The search ran over 10 crystals of three elements, looking for a minimum direct gap of 5.870 eV within 0.200 eV. Candidates were calculated one after another with HSE06@PBE in GPAW. The geometries came from an earlier relaxation with PBEsol. We already had the mean atomic mass for each candidate, as the table below shows.

```
candidate  structure  mean atomic mass (u)
CsAlF4         I-4m2                  39.3
In2AsP           R3m                  83.9
MgCdSe2        I-42d                  73.7
Na5Br2Cl3       C2/m                  38.1
Al2CdTe4         I-4                  96.7
Ca4PdSe6        R-3c                  67.3
AlGaO3            R3                  28.9
Al2InSb3          Cm                  89.0
ZrGeO4         I-4m2                  38.0
NbNO5         P4/nmm                  26.7
```

The choice was guided by earlier results for crystals of three elements, where those with a higher mean atomic mass mostly had a smaller minimum direct gap. We picked In2AsP to start with, and it came out at 0.729 eV. With the result below the target, we chose ZrGeO4, which had a lower mean atomic mass at 38.0 u, and got 5.092 eV. Going by a straight line through the two latest results, we wanted a mean atomic mass near 29.8 u. That pointed to AlGaO3, with 28.9 u, which gave 5.895 eV. So this crystal was the one, and the search ended.